There are 14 crystals of space group P-6m2 that contain selenium to choose from. We want an elastic constant C12 of 31.0 GPa, with a tolerance of 2.0 GPa. The unnamed code computes one candidate at a time with PBE+D3(BJ). The table gives the formation energy for each candidate. These values come from earlier calculations.

```
candidate   formation energy (eV/atom)
WTeSe                           -0.285
YNbSe4                          -0.904
ScNbSe4                         -0.921
GaTlTeSe                        -0.223
TaMoSe4                         -0.733
TaMoSe2S2                       -0.937
WMoTe2Se2                       -0.346
Al2TeSe                         -0.440
Al2SeS                          -0.781
WSeS                            -0.749
LuNbSe4                         -0.900
TaMoTe2Se2                      -0.431
In2SeS                          -0.533
WMoSe4                          -0.620
```

Earlier results for crystals of space group P-6m2 that contain selenium show a pattern. Those with a higher formation energy mostly have a lower elastic constant C12. This guides the choice.

1. We start with WSeS. The result is 44.4 GPa.
2. The value is too high. We choose WMoSe4, whose formation energy is higher, at -0.620 eV/atom. It returns 39.0 GPa.
3. A straight line through the last two results puts the target at a formation energy of about -0.429 eV/atom. Among those left, TaMoTe2Se2 comes nearest, at -0.431 eV/atom. It gives 64.4 GPa.
4. This result of TaMoTe2Se2 runs against the guide. So the formation energy is not the only thing that counts. We go on with the search. To bring the result down, the next candidate is GaTlTeSe, whose formation energy of -0.223 eV/atom is higher. It gives 18.4 GPa.
5. The last two results define a straight line. It reaches the target at a formation energy of roughly -0.280 eV/atom. The nearest candidate left is WTeSe, at -0.285 eV/atom, which gives 29.6 GPa.

That is the crystal we wanted. The search took five runs.